# Locating a target ionisation energy among films with (11-20) faces

Which of 13 films with (11-20) faces has an ionisation energy of 7.285 eV, within 0.100 eV? We answer this by calculating candidates one by one with HSE06@PBE in GPAW. The geometries used here come from an earlier relaxation with PBE. The table below lists the band gap of each candidate, taken from earlier calculations.

| candidate | crystal structure | film | band gap (eV) |
|---|---|---|---|
| PbSb2O6(11-20) | P-31m | 8.1 Å | 3.5 |
| YAl6In2N9(11-20) | – | 10 Å, Y at the surface | 2.5 |
| AlSb(11-20) | wurtzite | 4.4 Å | 2.1 |
| Zn2CdTe3(11-20) | P3m1 | 8.9 Å | 2.3 |
| GaAs(11-20) | wurtzite | 6.1 Å | 1.5 |
| MgCd2Te3(11-20) | P3m1 | 9.3 Å | 2.3 |
| GaBAs2(11-20) | R3m | 3.7 Å | 2.1 |
| K3BrCl2(11-20) | P-6m2 | 4.5 Å | 5.7 |
| ZnSiN2(11-20) | R3m | 7.7 Å | 2.5 |
| GaBP2(11-20) | P3m1 | 5.3 Å | 0.8 |
| CsSbF6(11-20) | R-3 | 4.1 Å | 7.7 |
| Al2SbP(11-20) | R3m | 4.1 Å | 2.5 |
| MgZnCdO3(11-20) | P3m1 | 6.7 Å | 2.8 |

The choice is guided by a trend seen in earlier results for films with (11-20) faces: a larger band gap mostly comes with a higher ionisation energy. For GaBP2(11-20), the first candidate, the result is 5.738 eV. The value lies below the target, so the next candidate should have a larger band gap. We choose YAl6In2N9(11-20) (2.5 eV) and obtain 4.803 eV. Here the rule of thumb fails: YAl6In2N9(11-20) lies further from the target, which shows that the band gap is not the only factor. Being below the target, this points to a larger band gap, so we try K3BrCl2(11-20) at 5.7 eV. It yields 7.292 eV. That settles the search: this crystal is the one that was looked for.